Volume per atom of InAlSb2 (P-4m2) as a function of strain along [001] under uniaxial stress

We look for the strain along [001] under uniaxial stress that gives InAlSb2 (P-4m2) a volume per atom of 31.68 Å³, to within 0.01 Å³. Each run is a PBEsol calculation in GPAW. We may pick from 0, +0.8, +1.6 and +2.4 %. No other setting can be run.

The first run, at 0 %, gives 31.52 Å³. Our value is too low. Because stretching a crystal usually gives it more volume, the search moves toward +1.6 %. That run gives 31.68 Å³. At +1.6 %, the result of 31.68 Å³ meets the target. In total, two runs were made.